Worked exercise: using PBE in VASP, determine the pressure for which the product of resistivity and mean free path of AlNi (CsCl type) equals 7.318 ×10⁻¹⁶ Ω m² to within 0.010 ×10⁻¹⁶ Ω m². Runs are available at 0, 3, 6, 9 and 12 GPa only, so the answer must be sought among these settings.

The first run, at 6 GPa, gives 7.221 ×10⁻¹⁶ Ω m². The value is below the target. One run alone does not show the direction to move in, so we try 0 GPa next and obtain 7.386 ×10⁻¹⁶ Ω m².

The straight line through the last pair of points crosses the target at about 2.5 GPa, so the next run is at 3 GPa, the nearest setting. It yields 7.313 ×10⁻¹⁶ Ω m². That result is close enough to the target of 7.318 ×10⁻¹⁶ Ω m², and the search ends after three runs.

The table that follows lists each run in turn, in the order in which it was made.

| pressure (GPa) | resistivity × mean free path (×10⁻¹⁶ Ω m²) |
|---|---|
| 6 | 7.221 |
| 0 | 7.386 |
| 3 | 7.313 |